Search over biaxial strain in its plane for Bi2SbAsTe3Se3 (single layer). Target band gap: 0.74 eV ± 0.01 eV. Method PBEsol, program VASP 6.6.1. Runs are possible only at -2, -1, 0, +1 and +2 %.

First run at 0 % gives 0.67 eV. Below target. One run does not show which way to go, so +1 % is tried next: 0.61 eV. The last two runs put the target at about -1.2 % on a straight line. The closest setting, -1 %, gives 0.74 eV. This is within tolerance of the target, so the search ends.